### Which of the crystals with the Heusler structure meets a minimum optical phonon frequency target

Of 11 crystals with the Heusler structure, which reaches a minimum optical phonon frequency of 217 cm⁻¹ (tolerance 6 cm⁻¹)? Each candidate is calculated in turn with r2SCAN in GPAW 26.7.0. Known mean nearest-neighbour distance per candidate, taken from previous calculations:

| candidate | mean nearest-neighbour distance (Å) |
|---|---|
| ScCdAg2 | 2.9064 |
| CsNa2Bi | 3.5549 |
| LiIn2Pd | 2.8384 |
| Al2CdPd | 2.7595 |
| TiAlNi2 | 2.5331 |
| LiAl2Ir | 2.6031 |
| LiAl2Pd | 2.6295 |
| LiPd2Ge | 2.6136 |
| FeCo2Ge | 2.4731 |
| LiGa2Pd | 2.6454 |
| NaLi2Sb | 2.9524 |

Guide for the search: in crystals with the Heusler structure, earlier results pair a larger mean nearest-neighbour distance mostly with a lower minimum optical phonon frequency. First run on LiIn2Pd: 119 cm⁻¹. Since the value is below the target, TiAlNi2 follows, with its smaller mean nearest-neighbour distance of 2.5331 Å. It gives 117 cm⁻¹. The value for TiAlNi2 went the wrong way. The mean nearest-neighbour distance is evidently not the only factor. Being below the target, this result points to a crystal with a smaller mean nearest-neighbour distance. FeCo2Ge, whose mean nearest-neighbour distance is 2.4731 Å, gives 216 cm⁻¹. That matches the target within tolerance. The search ends with this crystal.